Which of 8 crystals of space group P4mm has a Fermi velocity of 3.511 ×10⁵ m/s, within 0.050 ×10⁵ m/s? To answer this, the Fermi velocity is calculated candidate by candidate at the r2SCAN+SOC level using the unnamed code.

Each candidate is listed below together with its mean atomic mass, which is known beforehand.

```
candidate  mean atomic mass (u)
TiCuRuW                    99.1
TiIrRuW                   131.2
TiCuRhW                    99.5
TiAgRuW                   110.2
IrRuSiGe                   98.5
VIrRuGe                   104.2
TiCuPtW                   122.6
TiCuIrW                   121.9
```

Previous results for crystals of space group P4mm reveal an inverse correlation: those with a higher mean atomic mass mostly exhibit a lower Fermi velocity. This informs the order of evaluation.

1. TiCuRuW is calculated first and gives 3.872 ×10⁵ m/s.
2. With the value too high, a higher mean atomic mass is sought, and VIrRuGe (104.2 u) is selected. It returns 3.786 ×10⁵ m/s.
3. From a linear estimate through the last two points, the target should lie at a mean atomic mass of approximately 120.5 u. We therefore calculate TiCuIrW (121.9 u), the nearest remaining candidate, obtaining 2.643 ×10⁵ m/s.
4. Joining the two most recent results with a straight line indicates a mean atomic mass of roughly 108.5 u. TiAgRuW, at 110.2 u, is the closest remaining choice and returns 3.486 ×10⁵ m/s.

The result agrees with 3.511 ×10⁵ m/s within the tolerance, so this crystal is the one sought.